### Finding the biaxial strain in the (010) plane that sets the effective electron mass of LuScTa2Se8 (Cm)

Question: at which biaxial strain in the (010) plane does the effective electron mass of LuScTa2Se8 (Cm) reach 0.66 mₑ, within 0.01 mₑ? We answer this with PBE calculations in VASP. Only the settings -3, -1.5, 0, +1.5 and +3 % are available for runs.

We start at 0 %. The result is 0.51 mₑ. We are below the target. With one point the direction is unclear, so the next run is at +3 %. It yields 0.65 mₑ. At +3 %, the result of 0.65 mₑ is close enough to 0.66 mₑ. We stop here after two runs.